## Search for a target elastic constant C11 among crystals of space group R-3m that contain nitrogen

A crystal with an elastic constant C11 of 314 GPa within 7 GPa is sought among 10 crystals of space group R-3m that contain nitrogen. The calculations, performed one candidate at a time, employ PBEsol in the unnamed code.

The following table gives the formation energy of the candidates, taken from previous calculations.

| candidate | formation energy (eV/atom) |
|---|---|
| YSc4N5 | -1.990 |
| ScHfN2 | -2.056 |
| CdGeN2 | 0.726 |
| ScZrN2 | -2.045 |
| Zr3NbC2N2 | -1.386 |
| LaZrN2 | -1.698 |
| Sc4InN5 | -1.601 |
| Zr3Ge3N8 | -0.673 |
| YGaN2 | -0.897 |
| YZrN2 | -1.926 |

For crystals of space group R-3m that contain nitrogen, prior data suggest that the formation energy and the elastic constant C11 move in opposite directions: a higher formation energy mostly coincides with a lower elastic constant C11. This relation is used to guide the search. The search starts with LaZrN2, which gives 334 GPa. The value lies above the target. The next candidate, Sc4InN5, has a higher formation energy of -1.601 eV/atom and gives 417 GPa. For Sc4InN5, the value departed from the target against expectation, so the formation energy alone does not determine the outcome. The search proceeds nonetheless. With the result too high, YGaN2 is selected for its higher formation energy (-0.897 eV/atom). Its calculated value is 320 GPa. Its result meets the target of 314 GPa, so this is the crystal that was looked for.